This search goes through 12 crystals that contain tungsten one at a time, calculating the minimum direct gap with rVV10 in VASP, until one reaches 1.14 eV within 0.02 eV. From earlier calculations, the candidates have the following formation energies:

```
candidate   structure  formation energy (eV/atom)
WMoTe3S          C2/m                       -0.26
W2TeSe3          C2/m                       -0.31
WMoTe4           Pmma                       -0.07
WMo3Te3Se5       P3m1                       -0.36
WMo3Te4Se4       Imm2                       -0.33
WMoO6          P2_1/m                       -2.18
W3MoS8          P-6m2                       -0.91
WMoTe2S2         P3m1                       -0.42
WTeSe           P-3m1                       -0.18
W3MoTe8         P-6m2                       -0.02
W2SeS3           P3m1                       -0.77
WMoTe4           Pmmn                       -0.07
```

The choice is guided by earlier results for crystals that contain tungsten: in these, a higher formation energy usually comes with a smaller minimum direct gap. For WMoTe4 (Pmmn), the first candidate, the minimum direct gap is 0.83 eV. Below the target, hence a lower formation energy: WMoTe2S2, with -0.42 eV/atom, gives 1.14 eV. This is the crystal sought, so the search ends here.